The question considered here is which of 13 crystals of three elements has a band gap of 4.0 eV, within 0.2 eV. The band gap is calculated for one candidate at a time with G0W0@LDA in ABINIT. The crystal structures had previously been relaxed with PBEsol, and these calculations were made on the relaxed structures.

Each candidate is listed below with its mean atomic mass, a quantity already known:

```
candidate        mean atomic mass (u)
ScBiO3 (P3m1)                   60.39
ScAl2N3 (P3m1)                  23.49
Al3InP4 (Amm2)                  39.96
K2NaCl3 (P-3m1)                 34.59
Rb2PdC2 (P-3m1)                 60.28
ZnSiN2 (P3m1)                   30.37
ZnCd2S3 (P3m1)                  64.40
CaZrO3 (P4mm)                   35.86
KNbO3 (Amm2)                    36.00
InAlSb2 (P3m1)                  96.33
Si2PbC3 (P3m1)                  49.90
Mg2SeS (P-4m2)                  39.91
AlInAs2 (P-4m2)                 72.91
```

The selection is guided by a trend found earlier for crystals of three elements: those with a higher mean atomic mass tend to have a smaller band gap.

For ZnCd2S3, the first candidate, the calculation yields 2.3 eV. A lower mean atomic mass is called for, as the last value was too low. For Si2PbC3, with a mean atomic mass of 49.90 u, the calculation gives 0.9 eV. This runs counter to the guiding tendency: Si2PbC3 is further from the target than before. The mean atomic mass accounts for the result only in part, and the search continues. Since the value is too low, ScAl2N3 is calculated next, its mean atomic mass (23.49 u) being lower. The result is 4.1 eV. This value agrees with the target of 4.0 eV within the tolerance, so this crystal is the one sought.